# Finding a crystal with a chosen lattice parameter a among crystals of space group Pm-3 that contain antimony

We want a crystal with a lattice parameter a of 4.8167 Å, give or take 0.0100 Å, from a set of 8 crystals of space group Pm-3 that contain antimony. Each candidate gets its own PET-OMAD-S calculation in UPET 0.3.1.

The table below gives the mean atomic mass of each candidate, which is known beforehand.

| candidate | mean atomic mass (u) |
|---|---|
| Ta6SnSb | 166 |
| Nb6SnSb | 100 |
| Nb6AlSb | 88 |
| V6AlSb | 57 |
| Ta6AlSb | 154 |
| Nb6BiSb | 111 |
| GaMo6Sb | 96 |
| Nb6GaSb | 94 |

The choice is guided by earlier results for crystals of space group Pm-3 that contain antimony. There, crystals with a higher mean atomic mass mostly had a larger lattice parameter a.

First up is Ta6AlSb, with a lattice parameter a of 5.1976 Å.

The last result sits above the target. Next comes V6AlSb, with its lower mean atomic mass of 57 u, and it gives 4.8177 Å.

Found it after two runs. The search ends.